This section describes a search for the shear strain between [001] and [110] that brings the maximum zone-centre phonon frequency without LO shift of LiAl3 (Cu3Au type) to 386.7 cm⁻¹, with a tolerance of 2.0 cm⁻¹. All runs use r2SCAN+D3(BJ)-ATM in the unnamed code. Calculations can be performed only at 0, +2.25, +4.5 and +6.75 %.

The first run is made at +4.5 % and gives 415.1 cm⁻¹. The result is too high, and one run does not show which way the setting should be changed. A second run is therefore made at +2.25 %, giving 400.0 cm⁻¹. The last two runs are joined by a straight line, which meets the target at roughly +0.3 %. A run at 0 %, the nearest available setting, yields 385.8 cm⁻¹. With this result inside the tolerance, the search is complete after three runs.